Finding the pressure at which InTe (rock salt) reaches a target mean nearest-neighbour distance

The task is to bring the mean nearest-neighbour distance of InTe (rock salt) to 3.06 Å, within 0.01 Å, by changing the pressure. Each run is a PBEsol calculation in CP2K. Only a fixed set of settings can be used. These are 0, 0.5, 1 and 2 GPa.

At 0.5 GPa, the first run gives 3.09 Å. So far the result is too high. Because pressure usually brings the atoms closer together, the next setting is 2 GPa. It gives 3.06 Å. It is within the tolerance. So two runs were enough to reach the target.